Here are 14 crystals that contain antimony. We want one whose elastic constant C12 comes to 20.02 GPa, within 4.00 GPa. Candidates are calculated one after another with MACE-MPA-0 in MACE. Each candidate's mean nearest-neighbour distance is already known from past calculations. The table gathers them in one place.

| candidate | structure | mean nearest-neighbour distance (Å) |
|---|---|---|
| Ga2InSb3 | R3 | 2.7101 |
| Mg3Sb2P4 | P-43m | 2.6465 |
| AlGa2SbAs2N2 | P3m1 | 2.1143 |
| GaSbAsP | R3m | 2.5215 |
| InAlSb2 | P3m1 | 2.7283 |
| Ga4In4Sb3As5 | P3m1 | 2.6214 |
| InAlSb2 | P-4m2 | 2.7388 |
| Pt4SbP7 | R3 | 2.3051 |
| B3SbAsP | P3m1 | 2.0567 |
| AuSbTe2 | R-3m | 3.0043 |
| SnSb7 | R3m | 2.9237 |
| Al2Ga3SbAs4 | R3m | 2.4913 |
| In4SbAs3 | P-43m | 2.7172 |
| InSb2BrO4 | P4/mmm | 2.3444 |

The choice of candidates draws on a trend seen in crystals that contain antimony. There, a larger mean nearest-neighbour distance mostly goes with a lower elastic constant C12.

Starting with Ga4In4Sb3As5, we get 37.55 GPa. The result is too high. The next pick is InAlSb2 (P-4m2), with a larger mean nearest-neighbour distance of 2.7388 Å. It returns 21.23 GPa. This crystal matches 20.02 GPa closely enough. The search is over.